The aim of this search is to find which of 10 crystals of space group Amm2 has a mean nearest-neighbour distance of 2.2241 Å, within 0.0500 Å. The mean nearest-neighbour distance is calculated with PET-OMAD-S in UPET 0.3.1 for one candidate at a time. The known values of the mean atomic mass for the candidates are collected in the following table.

```
candidate    mean atomic mass (u)
ScZrGa2Ge2                  70.15
Al4BiP3                     51.23
LiBC5                       11.11
MoSiO5                      29.15
Ta2MoCN2                    82.98
Y2GaSn2As                   93.31
Ca2AgGe                     65.16
Al4GaIn3As8                 70.09
Si4Ge3C                     42.78
SnPN3                       38.34
```

For crystals of space group Amm2, it is known from earlier results that the mean atomic mass and the mean nearest-neighbour distance mostly rise together: those with a higher mean atomic mass tend to have a larger mean nearest-neighbour distance. This served as a guide in choosing.

1. The search begins with ScZrGa2Ge2, for which the calculation gives 2.7769 Å.
2. Since the result lies above the target, the next candidate should have a lower mean atomic mass. This is SnPN3, with 38.34 u, and its calculation gives 1.7276 Å.
3. A straight line through the last two results puts the target at a mean atomic mass of about 53.39 u. Of the remaining candidates, Al4BiP3 comes nearest, with 51.23 u, and it gives 2.4125 Å.
4. By a linear estimate from the last two runs, the target lies at a mean atomic mass of about 47.68 u. The calculation for the nearest remaining candidate, Si4Ge3C with 42.78 u, gives 2.1574 Å.

The search therefore ends here. Following the guiding rule and the values computed so far, a mean atomic mass between 42.78 u and 51.23 u would be expected for the crystal sought, although no untried candidate falls between these two values. The nearest result, against a target of 2.2241 Å, was 2.1574 Å for Si4Ge3C.